Among 13 crystals that contain boron, we looked for one with a shear modulus of 219 GPa, within 7 GPa. The shear modulus was calculated with PET-OMAD-S in UPET 0.3.1, candidate by candidate.

Earlier calculations gave the formation energy of each candidate. The table lists them.

```
candidate         formation energy (eV/atom)
In2BP3 (I-4m2)                         0.041
InB3P4 (I-42m)                        −0.102
AlBN2 (P-4m2)                         −1.093
ZrTi2B6 (R-3m)                        −1.076
InBSbN (R3m)                           0.048
NbMoB4 (Immm)                         −0.555
SrTiB4C4 (P4/m)                       −0.144
Al3BAs2P2 (P3m1)                      −0.273
ScBN2 (P4/mmm)                        −0.107
Sc2ZrB6 (R-3m)                        −0.972
Al2B2Sb3As (R3m)                       0.311
Al2Ga3BN6 (P3m1)                      −0.838
ScTaB4 (Pmmm)                         −0.921
```

Among crystals that contain boron, a higher formation energy had mostly gone with a lower shear modulus in earlier results. We used this to choose.

NbMoB4 was calculated first. The shear modulus was 178 GPa. Below the target. A crystal with a lower formation energy was needed. We took ScTaB4 (−0.921 eV/atom), which gave 215 GPa. That was within the tolerance, so this crystal was the one sought. No more crystals were tried.